**Searching crystals that contain lanthanum for a target maximum zone-centre phonon frequency without LO shift**

The aim was to identify which of 12 crystals that contain lanthanum had a maximum zone-centre phonon frequency without LO shift of 736.9 cm⁻¹ within 30.0 cm⁻¹. Candidates were calculated one after the other with PBE in VASP. Values of the volume per atom from earlier calculations were available for all candidates and are given below.

| candidate | structure | volume per atom (Å³) |
|---|---|---|
| LaAlO3 | Imma | 11.14 |
| LaNO4 | I4_1/amd | 12.64 |
| SrLaTlWO6 | F-43m | 16.10 |
| LaIrPb3 | I4mm | 28.57 |
| La2CdP2Te | P-6m2 | 34.79 |
| LaSc3 | Fm-3m | 27.58 |
| La3Ga | Cu3Au type | 30.24 |
| LaTaO4 | I-4m2 | 16.46 |
| LaTaO4 | P-4m2 | 12.79 |
| LaSb2As3 | P-6m2 | 26.85 |
| La2LuAlO6 | Cm | 14.79 |
| LaMg | CsCl type | 31.17 |

Earlier results for crystals that contain lanthanum showed that those with a larger volume per atom mostly had a lower maximum zone-centre phonon frequency without LO shift. This trend guided the choice of candidates.

For LaMg, calculated first, the maximum zone-centre phonon frequency without LO shift came out as 193.9 cm⁻¹. This result was too low, so a crystal with a smaller volume per atom was taken next: La2LuAlO6, with 14.79 Å³, gave 607.6 cm⁻¹. As the result was too low, LaAlO3 followed, with a smaller volume per atom of 11.14 Å³. It gave 727.3 cm⁻¹. This value fell within the tolerance, so the crystal was accepted and the search was concluded.